The task is to find which of 11 films that contain bismuth has a minimum direct gap of 0.98 eV, to within 0.05 eV. Calculations with PBEsol in GPAW 26.7.0 give the minimum direct gap of one candidate at a time. For each candidate, earlier calculations already provide the mean nearest-neighbour distance. The following table summarises these values.

```
candidate,crystal structure,film,mean nearest-neighbour distance (Å)
TaBiTe4(100),Pmn2_1,5.8 Å,2.737
AlBBiAs(11-20),R3m,3.9 Å,2.181
Na3Bi(0001),P6_3/mmc,9.6 Å,3.142
Li3Bi(0001),P6_3/mmc,8.5 Å,2.715
InBi(110),zinc blende,4.7 Å,2.872
TlBiCl4(010),Cmmm,15.2 Å,2.761
AgBiS2(11-20),R-3m,8.3 Å,2.391
CdBiS2Cl(001),Pnma,18.8 Å,2.571
TaBiO4(110),I4_1/amd,7.9 Å,1.933
Bi3SbTe3S3(010),Cm,4.2 Å,2.599
Cd2BiAs(010),–,"8 Å, Bi at the surface",2.698
```

Among films that contain bismuth, a larger mean nearest-neighbour distance mostly goes with a smaller minimum direct gap, as earlier results show. The search uses this to pick candidates.

The first candidate is TaBiTe4(100), and its minimum direct gap is 0.49 eV. The value lies below the target, and CdBiS2Cl(001), with a smaller mean nearest-neighbour distance of 2.571 Å, comes next. The calculation yields 0.95 eV. This meets the target of 0.98 eV, so this crystal is the one sought.